### Locating a prescribed band gap within crystals that contain gallium

Which of 11 crystals that contain gallium has a band gap of 5.0 eV, within 0.2 eV? The band gap is calculated for one candidate at a time with HSE06 in VASP 6.6.1. The table below lists the volume per atom of each candidate, as known from earlier calculations.

| candidate | structure | volume per atom (Å³) |
|---|---|---|
| Ga4SbAs3 | P-43m | 24.3 |
| GaHgSbTe | R3m | 31.8 |
| Ga2PN | Cm | 15.3 |
| MgGaInTe4 | I-4 | 34.0 |
| GaAlAs2 | P3m1 | 22.8 |
| GaBN2 | P3m1 | 8.5 |
| LuGaO3 | cubic perovskite | 10.8 |
| GaCdAsSe | R3m | 25.6 |
| ZnBeGaCuS4 | I-4 | 17.9 |
| AlGaCu2Se4 | P222_1 | 22.0 |
| GaBAsP | R3m | 16.9 |

Among crystals that contain gallium, a larger volume per atom has in earlier results mostly gone together with a smaller band gap. The search draws on this tendency.

1. For GaHgSbTe, the first candidate, the calculation yields 0.2 eV.
2. The value lies below the target. A smaller volume per atom is called for, and LuGaO3, at 10.8 Å³, gives 4.6 eV.
3. The last two results define a straight line. It reaches the target at a volume per atom of roughly 8.9 Å³, so GaBN2, at 8.5 Å³, is next. Its value is 4.9 eV.

This lies within the tolerance. This crystal is the one that was sought.